# Searching crystals that contain antimony for a wanted effective electron mass

Target: an effective electron mass of 0.226 mₑ, within 0.020 mₑ, among 8 crystals that contain antimony. Calculations are PBEsol in VASP, one candidate per run. Earlier calculations give the following minimum direct gaps for the candidates:

| candidate | minimum direct gap (eV) |
|---|---|
| K2Li8NbSbO10 (P1) | 3.621 |
| GaCdSbS4 (I-4) | 1.332 |
| AlGa3SbAs3 (Pmm2) | 0.306 |
| AlGaSbP (R3m) | 0.404 |
| Al2GaSb2P (Cm) | 0.827 |
| KNa4AuSb2 (R-3m) | 0.947 |
| AlIn3SbP3 (R3m) | 0.347 |
| Al2GaInSbAs3 (Amm2) | 0.438 |

Previous results for crystals that contain antimony link a larger minimum direct gap with a larger effective electron mass in most cases, and I choose the next candidate with that in mind.

Candidate 1 is K2Li8NbSbO10. Result: 0.828 mₑ. The result is above the target, so I picked GaCdSbS4, with a smaller minimum direct gap of 1.332 eV. Result: 0.495 mₑ. Too high. I moved to AlGa3SbAs3, whose minimum direct gap is smaller (0.306 eV), and got 0.030 mₑ. Linear estimate: minimum direct gap about 0.738 eV. Nearest remaining: Al2GaSb2P, 0.827 eV. Result: 0.229 mₑ. Close enough to 0.226 mₑ. This is the one.